Share of Rh replaced by Ru as a means of setting the lattice parameter a of Rh (fcc)

We determine the share of Rh replaced by Ru at which the lattice parameter a of Rh (fcc) reaches 3.822 Å to within 0.001 Å, using PET-OMat-S calculations performed with UPET. The available runs are restricted to settings of 0, 25, 50, 75 and 100 %.

A first calculation is made at 75 %, giving 3.811 Å.

The result falls short of the target. As the direction of the dependence is not yet known, a further run at 100 % is performed, yielding 3.810 Å.

The result departed further from the target, so 25 %, on the other side, is tried next. It returns 3.822 Å.

The value thus meets the target of 3.822 Å within the stated tolerance, and the search ends here after three runs.